Search over the strain along [100] under uniaxial stress for a target volume per atom of ZrTi2Si2Ge (Cmmm)

Calculations with PET-OMat-S in UPET 0.3.1 are used to find the strain along [100] under uniaxial stress at which ZrTi2Si2Ge (Cmmm) has a volume per atom of 16.43 Å³, to within 0.01 Å³. No settings other than -0.75, 0, +0.75 and +1.5 % were considered in the runs.

At 0 %, the first run yields 16.40 Å³.

The result is too low, and stretching a crystal usually gives it more volume. The next setting is therefore +1.5 %, for which 16.47 Å³ is obtained.

From the last two runs, a straight line suggests about +0.64 %. The closest setting available is +0.75 %, which yields 16.43 Å³.

The target is thus met within the tolerance after three runs.

For reference, the runs are collected below in chronological order.

```
strain (%),volume per atom (Å³)
0,16.40
1.5,16.47
0.75,16.43
```